For RuO2 (rutile), the goal is a mean nearest-neighbour distance of 1.907 Å, with a tolerance of 0.002 Å. The setting to vary is the thickness of a film with (100) faces, and each run is a PBEsol calculation in Quantum ESPRESSO 7.5. The available runs cover 4.5, 6.7, 8.9 and 11.2 Å and nothing in between.

We start at 8.9 Å and obtain 1.912 Å.

The value is above the target. One point gives no direction, so we try 6.7 Å next and get 1.907 Å.

With the target reached within the tolerance, no further runs are needed. In total the search took two runs.